The search looked for a minimum direct gap of 5.8 eV, within 0.2 eV, among 11 crystals with the rock-salt structure. Each candidate was calculated in turn in FLEUR at the revPBE level. The calculations used structures previously relaxed with PBEsol. The candidates are listed below with their known mean atomic mass.

\begin{tabular}{lr}
\hline
candidate & mean atomic mass (u) \\
\hline
SrO & 51.81 \\
LiI & 66.92 \\
MgO & 20.15 \\
YN & 51.46 \\
PbTe & 167.40 \\
PbSe & 143.09 \\
AlN & 20.49 \\
SrSe & 83.30 \\
KH & 20.05 \\
LiF & 12.97 \\
MgSe & 51.64 \\
\hline
\end{tabular}

The search was guided by a trend seen earlier for crystals with the rock-salt structure: where the mean atomic mass was higher, the minimum direct gap was mostly smaller.

The calculation for SrSe, the starting candidate, gave 2.8 eV. The result was too low, so a crystal with a lower mean atomic mass was taken next: AlN, whose mean atomic mass is 20.49 u. It gave 5.7 eV. With this result the crystal sought was found, and no further candidates were calculated.